A target Young's modulus among crystals that contain antimony

Using MACE 0.3.16 at the MACE-MPA-0+D3(BJ) level, we looked for a crystal among 11 crystals that contain antimony whose Young's modulus is 102 GPa, within 4 GPa, one calculation at a time.

Previous calculations provide the mean nearest-neighbour distance for every candidate, listed below.

| candidate | mean nearest-neighbour distance (Å) |
|---|---|
| BiSbI6 (R3) | 3.038 |
| Lu2InSbO6 (R3) | 2.172 |
| Ga4SbAs2P (P3m1) | 2.446 |
| Si4BiSb3O14 (R-3m) | 1.923 |
| Ga2In2SbAs3 (Pm) | 2.531 |
| Y2Bi3SbBr2O8 (I4mm) | 2.364 |
| Pb4BiSb3O14 (R-3m) | 2.219 |
| Al3In3Sb5As (Pmm2) | 2.661 |
| AlGa3In2Sb3As3 (Cm) | 2.544 |
| KSbS2 (R-3m) | 2.877 |
| Ga2In2Sb3As (Pm) | 2.638 |

For crystals that contain antimony, earlier results show that a larger mean nearest-neighbour distance mostly goes with a lower Young's modulus. The choice of candidate follows this.

First up is Si4BiSb3O14: its Young's modulus comes out at 226 GPa. Above the target, hence a larger mean nearest-neighbour distance: Ga2In2Sb3As, with 2.638 Å, gives 56 GPa. Linearly, the target should lie at a mean nearest-neighbour distance of about 2.445 Å. The nearest remaining crystal is Ga4SbAs2P (2.446 Å), which gives 86 GPa. From the last two runs, a linear estimate points to a mean nearest-neighbour distance of about 2.344 Å. Y2Bi3SbBr2O8, with 2.364 Å, is closest among the rest and yields 103 GPa. This is the crystal sought, so the search ends here.